We now use CP2K 2026.2 and LDA to find out at what thickness of a film with (010) faces the minimum direct gap of AlTlAsP (Pm) comes to 0.649 eV, allowing a tolerance of 0.020 eV. These calculations start from crystal structures that had been relaxed with another method, namely PBE. You cannot pick any setting you like, though. A run can be carried out at 6.2, 10.4, 14.6 and 18.7 Å only.

A first run at 10.4 Å returns 0.847 eV.

Since the result is too high and one point tells us nothing about the direction, we add a run at 6.2 Å. This gives 0.946 eV.

That was the wrong direction, so the next run is at 14.6 Å, on the opposite side. The result is 0.651 eV.

This is within the tolerance, so the search ends here.